## Finding the biaxial strain in the (111) plane at which Pd3Sn (Cu3Au type) reaches a target refractive index at 589 nm

Calculations with PBEsol in VASP 6.6.1 are used to locate the biaxial strain in the (111) plane at which Pd3Sn (Cu3Au type) has a refractive index at 589 nm of 3.05, within 0.03. Calculations are available only at -3, -1.5, 0, +1.5 and +3 %.

The search starts at 0 %, where the result is 3.37. Since the result is too high and its dependence on the setting is not yet known, a second run follows at -3 %. It yields 3.54. This moved away from the target. The search therefore turns to the other side, at +3 %, which gives 3.03. The value falls within the tolerance, which ends the search after three runs. The runs, interpolated, suggest that exactly 3.05 corresponds to about +2.82 %.